This brief records a search among 14 crystals of space group Pm-3m that contain germanium for a bulk modulus of 60.1 GPa (tolerance 1.0 GPa). Each candidate is calculated in turn with VASP at the PBE level.

The table below lists the formation energy of each candidate, taken from previous calculations.

| candidate | formation energy (eV/atom) |
|---|---|
| Ca3GeP | -0.59 |
| Ge4Te3S | -0.04 |
| ScGe4Sn3 | 0.04 |
| Sc3AlGe | -0.14 |
| Ca3GeAs | -0.52 |
| Mg8Si3Ge | -0.19 |
| Sc3GaGe | -0.18 |
| Ge4TeS3 | -0.08 |
| GePb3Se4 | -0.43 |
| Si4Ge3Sn | 0.41 |
| Ca3GeN | -0.74 |
| La3AlGe | -0.10 |
| Mg8SiGe3 | -0.25 |
| Ge3PbSe4 | -0.24 |

For crystals of space group Pm-3m that contain germanium, previous results indicate that the bulk modulus is mostly higher where the formation energy is higher. The choice of candidates is guided accordingly.

Ge4TeS3 is calculated first. Its bulk modulus is 58.7 GPa. The result is too low, so a crystal with a higher formation energy is taken next: Ge4Te3S, with a formation energy of -0.04 eV/atom. It gives 51.0 GPa. For Ge4Te3S, the result departs from the target despite the trend, which indicates that factors other than formation energy play a part. The search goes on. Since the value falls short of the target, the next candidate has a higher formation energy. This is ScGe4Sn3 (0.04 eV/atom), which yields 59.5 GPa. This candidate satisfies the target within the tolerance, which completes the search after three runs.